Here's the question: at which biaxial strain in the (001) plane does the in-plane stress of LiF (rock salt) reach -2.507 GPa, to within 0.200 GPa? We answer it with PBEsol calculations in VASP 6.6.1. Here the choice is fixed in advance: a run is possible at -1.6, -0.8, +0.8 and +1.6 % and at no other setting.

Our first run is at +1.6 %, and it returns 2.118 GPa. So far the result is too high. We know that more stretching needs more tensile stress. That points us to +0.8 %, which comes out at 1.116 GPa. A straight line through the last two runs hits the target at about -2.09 %. The nearest available setting is -1.6 %, and there we get -2.610 GPa. Close enough to -2.507 GPa, and the search ends after three runs.